# Search for a target density among crystals of space group P-3m1

For 11 crystals of space group P-3m1, the question is which one reaches a density of 7.004 g/cm³ within 0.300 g/cm³. One candidate after another is calculated with PET-OMAD-S, using UPET 0.3.1. For all candidates, the mean atomic mass is known already, as listed here.

| candidate | mean atomic mass (u) |
|---|---|
| WMoC2 | 76 |
| HfTiVN3 | 53 |
| Hg3Te2Se | 156 |
| Al3Pt2 | 94 |
| Ga3Ni2Ru | 71 |
| Zr2VN3 | 46 |
| YAl2Si2 | 40 |
| LiMg | 16 |
| V4AsPC2 | 42 |
| CaAl2Ga2 | 47 |
| Hf2VN3 | 75 |

Among crystals of space group P-3m1, a higher mean atomic mass has mostly gone with a higher density in earlier results. The choice of candidate follows this.

The first candidate is YAl2Si2, with a calculated density of 3.374 g/cm³. A higher mean atomic mass is needed after this low result, and WMoC2, at 76 u, is calculated next, giving 12.226 g/cm³. The last two results, on a straight line, point to a mean atomic mass near 55 u. Among the candidates not yet calculated, HfTiVN3 (53 u) lies nearest and gives 9.110 g/cm³. According to a linear estimate from the last two results, the target corresponds to a mean atomic mass of about 37 u. The nearest remaining candidate is V4AsPC2, at 42 u, which yields 6.212 g/cm³. From a straight line through the two latest points, a mean atomic mass of about 45 u is expected to meet the target. Next comes Zr2VN3, whose mean atomic mass of 46 u is the closest available, with a result of 7.162 g/cm³. That crystal meets the target of 7.004 g/cm³, and the search stops here.